We want to find the isotropic strain at which MoTe2 (2H-MoS2 type) has a pressure of 4.3 GPa, within 0.4 GPa. To find it, we use calculations with r2SCAN+rVV10, carried out in the unnamed code. Calculations are available only at the following settings: -4.23, -2.54, -1.26 and -0.62 %.

A first run at -4.23 % yields 8.2 GPa.
The value so far is too high. Since compressing the lattice raises the pressure, the next setting should lie on the side this indicates, so we try -1.26 %. It gives 1.9 GPa.
A linear estimate from the last two runs puts the target at about -2.39 %. The nearest setting we can use is -2.54 %, and it gives 4.2 GPa.
The result lies within the tolerance, so no further runs are needed.